Exercise: which of 8 crystals of space group I-4m2 has a minimum optical phonon frequency of 113.7 cm⁻¹, within 4.0 cm⁻¹? The minimum optical phonon frequency is calculated one candidate at a time with PBE in the unnamed plane-wave code.

Each candidate's mean atomic mass, known in advance, is given below.

```
candidate  mean atomic mass (u)
Al5BiSb4                   83.1
Si4SnC5                    29.1
GaSn                       94.2
TiWO4                      49.3
Ga5BiSb4                  104.5
In5BiSb4                  127.0
Tl5BiSb4                  171.8
Ti2Mo2CN                   52.3
```

The choice is guided by a trend seen in earlier results for crystals of space group I-4m2: a higher mean atomic mass mostly comes with a lower minimum optical phonon frequency. We begin with Al5BiSb4 and obtain 41.7 cm⁻¹. The result is below target, so a lower mean atomic mass is called for. Si4SnC5 has 29.1 u and comes out at 139.0 cm⁻¹. A straight line through the last two results puts the target at a mean atomic mass of about 43.1 u. Of the remaining candidates, TiWO4 comes nearest (49.3 u). It gives 113.0 cm⁻¹. The condition is satisfied, and the search is complete after three runs.